# Selecting from films that contain aluminium by electron affinity

Among 13 films that contain aluminium, we look for one with an electron affinity of 4.16 eV, within 0.07 eV. Each candidate is calculated in turn, using r2SCAN in the unnamed code.

Earlier calculations give the following values of band gap for the candidates.

```
candidate          crystal structure    film  band gap (eV)
Al4GaAs5(010)                     Cm   4.0 Å           2.24
AlBiO3(11-20)                    R-3   7.6 Å           3.08
Al2In2PN3(010)                    Cm   3.5 Å           2.33
AlInBiAs(11-20)                  R3m  15.6 Å           0.55
YAlInN3(11-20)                  P3m1   4.8 Å           0.38
ZnAlPS(11-20)                    R3m   5.7 Å           1.49
AlBP2(100)                      C2/m   5.9 Å           0.20
ZnAl4As4Se(11-20)                R3m   6.0 Å           0.72
Al5As3P2(11-20)                  R3m   8.0 Å           1.60
ScAl2InO6(001)                P2_1/c   5.1 Å           2.89
AlP(11-20)                  wurtzite  17.4 Å           2.20
GaAlP2(010)                   Pmc2_1  20.0 Å           1.94
Al5GaN6(10-10)                  P31m   9.4 Å           3.36
```

In earlier results for films that contain aluminium, candidates with a larger band gap have mostly had a smaller electron affinity, which points the search in a useful direction.

1. The first candidate is AlBP2(100), with an electron affinity of 4.83 eV.
2. To bring the value down, we pick Al5As3P2(11-20), whose band gap of 1.60 eV is larger. This yields 4.18 eV.

So this crystal is the answer, matching 4.16 eV closely enough.